Using VASP 6.6.1 and r2SCAN, we look for the strain along [100] under uniaxial stress at which the calculated density of ZrHfTaNbO8 (Cmm2) equals 7.405 g/cm³, allowing a deviation of 0.008 g/cm³. The set of possible settings is fixed: runs can be made at 0, +1, +2 and +3 %, but not at any other value.

A first run at 0 % gives a value of 7.563 g/cm³.
Our current result is too high, and we know that stretching a crystal usually lowers its density. This tells us which side of the range to search, and the next run, with +1 %, gives 7.511 g/cm³.
The linear estimate based on the last two runs is about +3.0 %. Since +3 % is the nearest setting we have, we run there and find 7.408 g/cm³.
Since the value now falls within the tolerance, no further runs are needed, and the search finishes after three runs.